Picking out one of the crystals of three elements by its longitudinal speed of sound

Which of 11 crystals of three elements has a longitudinal speed of sound of 4.34 km/s, within 0.10 km/s? To find out, we calculate the longitudinal speed of sound with r2SCAN in the unnamed code, one candidate at a time. For each candidate, the mean nearest-neighbour distance is known from previous calculations. These values are collected here.

| candidate | structure | mean nearest-neighbour distance (Å) |
|---|---|---|
| AlCuIr | P3m1 | 2.5428 |
| PtRuW2 | Pmm2 | 2.7308 |
| Ti2TaW | Heusler | 2.7807 |
| GaIn3N4 | P-43m | 2.0445 |
| Ta3Ru2W | P4/mmm | 2.7332 |
| Zr3Ta5N8 | Amm2 | 2.2169 |
| TiAlIr2 | P4/mmm | 2.6613 |
| KTaO3 | cubic perovskite | 2.1578 |
| W2MoN3 | P-6m2 | 2.1629 |
| ZnHgSe2 | P6_3mc | 2.5091 |
| ZrTeO | P2_13 | 2.3977 |

Our choice was guided by earlier results for crystals of three elements, which show that those with a larger mean nearest-neighbour distance mostly have a lower longitudinal speed of sound. We begin the search with W2MoN3 and obtain a longitudinal speed of sound of 6.45 km/s. That lies above the target, so we move to PtRuW2, which has a larger mean nearest-neighbour distance of 2.7308 Å. The calculation gives 5.38 km/s. We need to bring the value down, so the next crystal should have a larger mean nearest-neighbour distance. We pick Ti2TaW (2.7807 Å) and get 4.33 km/s. That matches the target of 4.34 km/s, and so this crystal is the one sought. The search took three runs in total.